Transverse strain of Al2SeS (Pmn2_1) as a function of strain along [001] under uniaxial stress

At what strain along [001] under uniaxial stress does the transverse strain of Al2SeS (Pmn2_1) reach −0.25 %, within 0.05 %? Calculations with PBE in VASP answer this. Each run must use one of the listed settings. These are -1, -0.5, +0.5 and +1 %.

The first run, at −1 %, gives 0.44 %. Here the result is too high. It is known that a crystal that is stretched in one direction usually shrinks across it. Following this, we try +0.5 %. It yields −0.23 %. Close enough. The target of −0.25 % is reached, and the search ends after two runs.